For MgO (rock salt), find the share of Mg replaced by Cd that gives a volume per atom of 11.1 Å³, within 0.2 Å³. Method MACE-MPA-0, program MACE. Settings other than 0, 25, 50, 75 and 100 % cannot be run.

The first setting, 50 %, gives 12.0 Å³.

Too high. A second run at 0 % shows which way to go. It gives 9.6 Å³.

A straight line through the last two results points to about 31 %. 25 % is the nearest setting and gives 11.0 Å³.

This meets the target: 25 %, with 11.0 Å³, after three runs.